### Looking among crystals of four elements for a set Debye temperature

Which of 12 crystals of four elements has a Debye temperature of 621.58 K, to within 20.00 K? The Debye temperature is calculated with PBEsol in VASP 6.6.1, one candidate at a time. The mean nearest-neighbour distance of every candidate is already known from earlier calculations. The values are these.

| candidate | mean nearest-neighbour distance (Å) |
|---|---|
| ZnCd3TeS3 (R3m) | 2.45 |
| MgZnCd2O4 (R3m) | 2.02 |
| Sc2Al3InN6 (P-3m1) | 2.12 |
| Zn3HgSe2S2 (Pmm2) | 2.39 |
| MgGeSbAs (I2_12_12_1) | 2.55 |
| Sr2ScTaO6 (P4/mmm) | 2.13 |
| Al4GaSb3P2 (R3m) | 2.50 |
| Sc2CuAgS4 (I-42m) | 2.35 |
| BaTi2SnO6 (Amm2) | 1.99 |
| Sr2VGaO6 (Fm-3m) | 2.05 |
| BiSbTe2Se (C2) | 2.83 |
| AlBPN (Pmc2_1) | 1.77 |

For crystals of four elements, earlier results link a larger mean nearest-neighbour distance with a lower Debye temperature in most cases. That trend steers the choice of candidate.

For MgGeSbAs, the first candidate, the Debye temperature is 237.43 K. Below the target, so the search moves to a smaller mean nearest-neighbour distance. Sr2VGaO6, with 2.05 Å, gives 621.54 K. Having found the crystal that meets the target, the search stops after two runs.